The aim of this series is to determine at which thickness of a film with (001) faces the work function of Fe (bcc) reaches 3.328 eV, within 0.004 eV. Calculations with PBE in SIESTA are used to answer this. Before the present calculations, PBEsol had been used to relax the crystal structures. It should be noted that results can be obtained only at 4.2, 7, 9.8 and 12.5 Å.

The initial run was made at 7 Å and produced 3.380 eV. The result lies above the target. Since one run alone does not indicate the direction of change, a further calculation was performed at 4.2 Å. It gave 3.330 eV. The result is within the tolerance, so no further runs are required.